There are 10 crystals of four elements to choose from. We want an estimated Vickers hardness of 4.3 GPa, with a tolerance of 0.1 GPa. The unnamed code computes one candidate at a time with PBEsol. Each candidate's volume per atom was calculated before. The values are listed here.

<table>
<tr><th>candidate</th><th>structure</th><th>volume per atom (Å³)</th></tr>
<tr><td>Al2Ga4Sb3As3</td><td>P3m1</td><td>25.6</td></tr>
<tr><td>AlGa5As3N3</td><td>Pm</td><td>16.2</td></tr>
<tr><td>AlGa2In2N5</td><td>I-4m2</td><td>12.7</td></tr>
<tr><td>GaInSbAs</td><td>R3m</td><td>28.4</td></tr>
<tr><td>Al6SbAs4P</td><td>P3m1</td><td>23.4</td></tr>
<tr><td>GaIn3SbP3</td><td>R3m</td><td>26.1</td></tr>
<tr><td>Al2GaAsP2</td><td>Cm</td><td>21.1</td></tr>
<tr><td>Al2GaIn2As5</td><td>R3m</td><td>24.9</td></tr>
<tr><td>AlGa2In2Sb5</td><td>I-4m2</td><td>31.0</td></tr>
<tr><td>Al2InSbAs2</td><td>P3m1</td><td>26.5</td></tr>
</table>

The choice rests on earlier results for crystals of four elements. There, a larger volume per atom mostly comes with a lower estimated Vickers hardness.

We start with GaIn3SbP3. The result is 4.6 GPa. This is too high. So a crystal with a larger volume per atom comes next. That is GaInSbAs, with a volume per atom of 28.4 Å³. It gives 4.3 GPa. The result meets 4.3 GPa. So this crystal is the answer.